The question here is which shear strain between [001] and [110] gives Pb2SeS (P4/mmm) a band gap of 0.691 eV, within 0.007 eV, and we settled it with HSE06 calculations in the unnamed plane-wave code. Calculations are available only at 0, +1.5, +3 and +4.5 %, so the answer is limited to these settings.

Starting at +1.5 %, we obtain 0.671 eV. That falls short of the target. To learn which way to move, we ran a second calculation at 0 %, with a result of 0.694 eV. That is close enough to the target, 0.691 eV, and the search stops here after two runs. An interpolation between the runs puts the point of exactly 0.691 eV near +0.20 %.